The question here is which strain along [0001] under uniaxial stress sets the density of Mg6ZnO7 (R-3m) to 3.92 g/cm³, within 0.01 g/cm³, and we answer it with PBE calculations in VASP. Calculations are possible at -1.6, -0.8, 0, +0.8 and +1.6 % and at no intermediate or further settings.

The search begins at 0 %, where the result is 3.97 g/cm³. So far the result is too high, and stretching a crystal usually lowers its density. The search therefore continues with +0.8 % and obtains 3.94 g/cm³. A linear estimate from the last two runs places the target near +1.33 %. We run at +1.6 %, the closest setting available, and obtain 3.92 g/cm³. This lies within the tolerance of the target, so the search ends.